### Tuning CdSn5O6 (single layer) to a chosen band gap by varying the biaxial strain in its plane

Using VASP with PBEsol, we search for the biaxial strain in its plane at which CdSn5O6 (single layer) has a band gap of 1.665 eV, to within 0.010 eV. Runs can be done at -1.6, -0.8, 0, +0.8 and +1.6 %, but not at any setting in between or beyond.

The search begins at 0 %, with a result of 1.587 eV.

Since the result is too low and the direction is not yet known, we make a second run at -0.8 %. The result is 1.515 eV.

Drawing a straight line through the last two points puts the target near +0.87 %, so we run at +0.8 %, the closest setting available, and get 1.664 eV.

That falls close enough to 1.665 eV, and the search is done.